# Finding the thickness of a film with (10-11) faces that gives NaSbO3 (R-3) the wanted band gap

At which thickness of a film with (10-11) faces does the band gap of NaSbO3 (R-3) reach 1.89 eV, within 0.02 eV? I ran PBE calculations in GPAW to find out. The runs are limited to the following settings: 4.5, 9, 13.5 and 18 Å.

At 18 Å the result is 1.79 eV. The value from the first run is too low, and that run used the end setting of the range. So the only settings worth trying are on the opposite side. With 9 Å the result is 1.89 eV. This one is inside the tolerance, and the search ends with two runs.